# Adjustment of the volume per atom of BeCo2O3 (Imm2) by variation of biaxial strain in the (001) plane

The aim is to find the biaxial strain in the (001) plane at which the volume per atom of BeCo2O3 (Imm2) reaches 9.619 Å³, within 0.010 Å³. This is determined by calculations with PBE in VASP 6.6.1. No settings other than -3, -2, -1 and 0 % are accessible in the calculations.

The first run, at 0 %, gave 9.708 Å³. Because stretching a crystal usually gives it more volume, a result that is too high indicates on which side the next setting lies. -1 % was therefore run, giving 9.646 Å³. The change was in the right direction but insufficient, and -3 % was therefore tried next, yielding 9.520 Å³. As the results at -3 % and -1 % fall on either side of the target, -2 % was calculated next and gave 9.583 Å³. It was found that 9.619 Å³ falls between the results for -2 % and -1 %, which are neighbouring settings, while neither result is within the tolerance. The search was therefore ended without a match. -1 % is the closest, at 9.646 Å³. A linear estimate places the target at about -1.4 %.